## The estimated Vickers hardness of crystals that contain gallium and how to select by it

The task is to pick from 16 crystals that contain gallium the one whose estimated Vickers hardness comes within 0.30 GPa of 6.38 GPa. Calculations with PBEsol in VASP are run for one candidate at a time.

We start from what earlier calculations have already established, namely the formation energy of each candidate, given in the table that follows.

| candidate | formation energy (eV/atom) |
|---|---|
| Ga5SbAs2P2 (Imm2) | -0.28 |
| Al3GaSb2As2 (Amm2) | -0.22 |
| AlGa2P3 (P3m1) | -0.46 |
| GaAlN2 (Cm) | -1.07 |
| AlGaInP3 (Imm2) | -0.37 |
| AlGa3SbP3 (P3m1) | -0.26 |
| Ga2In3P5 (Imm2) | -0.27 |
| Ga2InN3 (Imm2) | -0.39 |
| Al2Ga3Sb4As (Cm) | -0.15 |
| GaInBAs3 (Imm2) | 0.05 |
| Ga3In2As2P3 (R3m) | -0.26 |
| Ga4InSb4P (I-4) | -0.14 |
| Ga4InSbAs4 (R3m) | -0.22 |
| AlGa2InSb3P (Pm) | -0.11 |
| AlGaIn4As6 (P3m1) | -0.22 |
| Ga2InAs3 (I-4m2) | -0.25 |

For crystals that contain gallium, earlier results indicate that formation energy and estimated Vickers hardness mostly run against each other. A higher formation energy tends to mean a smaller value of estimated Vickers hardness, and we let this steer the search.

1. For Al3GaSb2As2, our first candidate, the result is 5.09 GPa.
2. The value lies below the target, so the next candidate should have a lower formation energy. We take Ga2In3P5, with -0.27 eV/atom, and obtain 5.87 GPa.
3. We are below the target and therefore move to a lower formation energy. For Ga5SbAs2P2, at -0.28 eV/atom, we find 6.48 GPa.

We have therefore found the crystal we were looking for, after three runs in total.